Calculations with MACE-MPA-0+D3(BJ) in MACE are used to find, among 14 crystals that contain sodium, one whose mean nearest-neighbour distance is 2.0866 Å within 0.0200 Å. Candidates are taken one at a time.

For every candidate, the mean atomic mass is known in advance:

```
candidate     structure  mean atomic mass (u)
Na4TeSeO6            P3                    33
NaRhO2             R-3m                    39
Na3SbS4           I-43m                    40
Na4CuPdF8           P-1                    30
KNa2AgO2           I4mm                    37
NaLaZr2O6        P4/mmm                    44
NaAg2PS4        P-42_1m                    50
NaLaTi2O6        P4/mmm                    35
NaLiTa2O6           R32                    49
NaTaO3           P4/mbm                    50
NaLaHf2O6        P4/mmm                    61
NaBF4              Cmcm                    18
Na2Se      antifluorite                    42
Na3VO4            I-42m                    23
```

Among crystals that contain sodium, a higher mean atomic mass has mostly gone with a larger mean nearest-neighbour distance in earlier results, and the choice of candidates is guided by this.

The search starts with NaLaZr2O6, which gives 2.2278 Å.

The value is too high. A crystal with a lower mean atomic mass is taken next, NaRhO2 (39 u), and gives 2.1590 Å.

This is too high, so the next candidate has a lower mean atomic mass: KNa2AgO2, with 37 u. It gives 2.2260 Å.

With KNa2AgO2 the result moves the wrong way, so the mean atomic mass is only a rough guide. The search continues from here. Since the result exceeds the target, Na4TeSeO6 is chosen next for its lower mean atomic mass of 33 u. Its value is 2.0022 Å.

A linear estimate from the last two results places the target at a mean atomic mass of about 35 u. The nearest remaining candidate is NaLaTi2O6, at 35 u, which yields 2.0871 Å.

The search therefore ends here, after five runs, with this crystal as the answer.